To find a crystal with a band gap of 3.222 eV, within 0.100 eV, among 11 crystals of space group Pmm2 that contain nitrogen, we calculate the band gap of the candidates one by one, with r2SCAN in VASP. For the structures themselves we relied on a previous relaxation with rev-vdW-DF2.

For every candidate we already have the mean atomic mass, and the table gives it.

```
candidate	mean atomic mass (u)
Al2B2PN3	19
In3B5N8	32
Al2GaBN4	24
InBN2	38
AlGaB2N4	22
AlB3Sb2N2	41
AlBN2	16
Al3Ga5N8	34
GaBSbN	54
B2PN	17
AlB3As2N2	30
```

We are guided by earlier results for crystals of space group Pmm2 that contain nitrogen, in which those with a higher mean atomic mass mostly show a smaller band gap.

1. The search begins with In3B5N8, whose band gap turns out to be 0.593 eV.
2. Since the value is too low, we pick a candidate with a lower mean atomic mass. That is AlBN2, at 16 u, which yields 3.167 eV.

With this crystal the target of 3.222 eV is met, and the search ends after two runs.